**Screening crystals of three elements by maximum atomic spin moment**

Our search covers 11 crystals of three elements. The target is a maximum atomic spin moment of 6.62 μB with a tolerance of 0.30 μB. Each step is one calculation with PBE+U in VASP.

Before we begin, it helps to see what is known. Earlier calculations give the following volumes per atom for the candidates.

```
candidate	structure	volume per atom (Å³)
K4V2O7	C2/m	18.53
Cr7SbO12	Cm	10.70
NaFeF3	Cmcm	12.41
Li7VO6	R3	8.85
Eu2NiP3	Pnma	21.35
TlCo5F12	Cmmm	13.15
Gd15Al4Ga	R3	28.91
Gd10CoSn3	P6_3/mmc	29.55
Li4Cr2O5	Fddd	10.12
Co4SO7	I-4m2	11.47
CoNi5O8	F-43m	10.08
```

Among crystals of three elements, a larger volume per atom has mostly gone with a larger maximum atomic spin moment in earlier results. This helps us decide which candidate to try.

Our first calculation is for Li7VO6. The maximum atomic spin moment is 0.00 μB.

We are below the target, so the next crystal should have a larger volume per atom. Gd15Al4Ga fits, with 28.91 Å³, and gives 7.22 μB.

The value is above the target. We therefore choose Eu2NiP3, which has a smaller volume per atom of 21.35 Å³, and obtain 6.67 μB.

That value is near enough to the target, and we stop here with this crystal.